This section determines the strain along [100] under uniaxial stress at which CdSn5O6 (Cm) attains a uniaxial stress of 0.6 GPa, with a tolerance of 0.1 GPa. All runs use PBE+D3(BJ) in VASP. The available runs are limited to -1.5, -0.75, +0.75 and +1.5 %.

The first run, at -0.75 %, gives -0.6 GPa.

The current value is too low. Since more stretching needs more tensile stress, the setting should move accordingly. The next run uses +1.5 %. Its value is 1.1 GPa.

By a linear estimate, the target lies at about +0.84 %. The closest setting we can use is +0.75 %, which gives 0.6 GPa.

This value is close enough to the target of 0.6 GPa. No further run is needed.

For reference, the next table records every run in this section. The rows follow the order in which the runs were made.

```
strain (%)	uniaxial stress (GPa)
-0.75	-0.6
1.5	1.1
0.75	0.6
```